For WSiGe (Cmcm), the density is to be brought to 10.805 g/cm³, within 0.030 g/cm³, by varying the biaxial strain in the (010) plane. Calculations with PET-OMAD-S in UPET supply the values. The accessible settings are limited to -1, 0, +1 and +2 %.

The search begins at 0 %, which gives 11.135 g/cm³. So far the result is too high. It is known that stretching a crystal usually lowers its density. The search therefore moves to +1 %, which gives 10.959 g/cm³.

By a linear estimate from the two most recent runs, the target lies at about +1.9 %. At +2 %, the nearest available setting, the result is 10.786 g/cm³. The search ends here, after three runs. The result is within the tolerance.